Target: a volume per atom of 17.55 Å³ for MoS2 (P6_3/mmc), within 0.04 Å³. Parameter: biaxial strain in the (0001) plane. Method: PBE+D3(BJ) in VASP. Permitted settings for the runs: -1, 0, +1 and +2 %.

The first run, at 0 %, gives 17.27 Å³. So far the value is too low. It is known that stretching a crystal usually gives it more volume. The next setting is therefore +2 %, which gives 17.83 Å³. A linear estimate from the last two points puts the target near +1.0 %. The run at +1 %, the closest available setting, gives 17.54 Å³. The deviation from the target is within the tolerance, which ends the search.